Among 8 sheets that contain iodine, one with an ionisation energy of 6.227 eV within 0.020 eV is sought. Candidates are calculated one after another using r2SCAN+rVV10 in VASP 6.6.1. All structures had been relaxed with r2SCAN+D3(BJ) prior to the calculations reported here. The table below lists the band gap of each candidate, taken from earlier calculations.

\begin{tabular}{lrr}
\hline
candidate & form & band gap (eV) \\
\hline
InTeI & 2 layers & 1.5 \\
PbI2 & 4 layers & 2.7 \\
ZrIN & 2 layers & 1.7 \\
ThTe2I2 & 2 layers & 1.4 \\
SbAsI6 & single layer & 2.3 \\
MgZnI4 & single layer & 2.5 \\
LaIO & 2 layers & 3.8 \\
SnPbI6 & 2 layers & 1.1 \\
\hline
\end{tabular}

In earlier work on sheets that contain iodine, crystals with a larger band gap were mostly found to have a higher ionisation energy. The search uses this tendency to select candidates.

The initial calculation, for MgZnI4, yields 6.563 eV.

This is too high, so a crystal with a smaller band gap is taken next: ZrIN, whose band gap is 1.7 eV. It gives 6.146 eV.

A result below the target calls for a crystal with a larger band gap. The next candidate, SbAsI6 (2.3 eV), gives 6.234 eV.

The result matches the target of 6.227 eV within the tolerance, so this is the crystal that was looked for.